**Which of the crystals of space group Pmm2 has the net spin moment per atom we need**

Out of 9 crystals of space group Pmm2, we want the one with a net spin moment per atom of 1.1 μB within 0.1 μB. The net spin moment per atom comes from r2SCAN calculations in VASP, done candidate by candidate. We did not relax the structures again here. They come from an earlier relaxation with PBEsol. Before starting, it helps to have the density of states near the Fermi level of each candidate at hand. These values come from earlier calculations:

\begin{tabular}{lr}
\hline
candidate & DOS within 0.2 eV of the Fermi level (states/eV per atom) \\
\hline
Al5Ag2IrRu & 0.529 \\
MnAg3 & 0.426 \\
MnCo2Ni4Pt & 0.911 \\
TiSiSnC & 0.426 \\
TiAlSb2O6 & 0.125 \\
CsTiSeO & 0.159 \\
MnFeCo2Pd4 & 0.593 \\
MnFeCo2Pt4 & 0.547 \\
MnFeCo2Ni4 & 0.628 \\
\hline
\end{tabular}

To pick candidates we lean on earlier results for crystals of space group Pmm2: those with a higher density of states near the Fermi level mostly have a larger net spin moment per atom.

1. For MnFeCo2Pd4, the first candidate, the net spin moment per atom is 1.5 μB.
2. Too high. The next candidate is MnAg3, with a lower density of states near the Fermi level of 0.426 states/eV per atom, and it gives 1.1 μB.

That is within the tolerance, so this is the crystal we were looking for.